We are looking for a crystal with a density of 5.5 g/cm³, give or take 0.1 g/cm³, among 10 crystals that contain yttrium. Each candidate is calculated in turn with PET-OMat-S, using UPET.

For guidance, the known mean atomic mass of each candidate:

| candidate | structure | mean atomic mass (u) |
|---|---|---|
| Y4Sb2S3 | P-6m2 | 77.3 |
| YSc2BN4 | Pmmm | 30.7 |
| Y4Bi2S3 | P-6m2 | 96.6 |
| YAl2BN4 | Pm | 26.2 |
| YPt3B | Pm-3m | 137.0 |
| BaYSiH | P-6m2 | 63.8 |
| Y2Se2S | P-6m2 | 73.6 |
| YSc2GaN4 | P1 | 38.1 |
| Y2Sc3AlN6 | Cm | 35.3 |
| Y2Ga3InN6 | P31m | 48.8 |

Previous results suggest that, for crystals that contain yttrium, the density is mostly higher where the mean atomic mass is higher. Candidates are picked with this in mind.

We begin with YPt3B. Its density is calculated as 13.9 g/cm³. Above target, hence a candidate with a lower mean atomic mass: YSc2GaN4, with 38.1 u, giving 5.1 g/cm³. A straight line through the last two results puts the target at a mean atomic mass of about 42.6 u. Of those left, Y2Ga3InN6 (48.8 u) is nearest, and it gives 5.5 g/cm³. That is the one. Three runs in all.